We looked for the pressure at which the mean nearest-neighbour distance of VCo2NiSi2 (Pmn2_1) comes to 2.319 Å, give or take 0.001 Å. All runs were done with SevenNet-l3i5 in SevenNet 0.13.0. The available runs cover 0, 2, 4 and 6 GPa, and nothing in between or beyond.

The first run, at 6 GPa, gives 2.299 Å. The value so far is too low. Since pressure usually brings the atoms closer together, the next setting to try is 4 GPa, which gives 2.305 Å. Going by a straight line through the last two runs, the target should be at about -0.7 GPa. Running at the nearest setting, 0 GPa, gives 2.319 Å. This is close enough to the target of 2.319 Å, and the search ends after three runs.